I tried to identify which of 9 crystals that contain tin has a minimum direct gap matching 1.108 eV within 0.060 eV. For this I ran LDA calculations in FLEUR MaX-R8.1, one candidate at a time. The atomic positions and cell shapes come from a relaxation that I had done before with rVV10. For every candidate the mean atomic mass was known beforehand, as shown in the table.

| candidate | structure | mean atomic mass (u) |
|---|---|---|
| ZnSnO2 | P4mm | 54 |
| ScGeSnSbSe5 | P3m1 | 84 |
| GeSnBi4Se8 | C2/m | 119 |
| SnPb2I6 | P-3m1 | 144 |
| SnS2 | P6_3mc | 61 |
| GeSnBi4Te8 | C2/m | 146 |
| GeSnO2 | P4mm | 56 |
| GeSnO4 | P-3m1 | 43 |
| GeSnO2 | P4/nmm | 56 |

For crystals that contain tin, earlier results suggest that the minimum direct gap is mostly smaller when the mean atomic mass is higher. I used this rule to pick candidates. I began the search with GeSnBi4Se8 and obtained 0.209 eV. This was too low, so I chose a crystal with a lower mean atomic mass next: SnS2, whose mean atomic mass is 61 u. It gave 1.124 eV. This crystal is the one I was looking for, so the search ended there.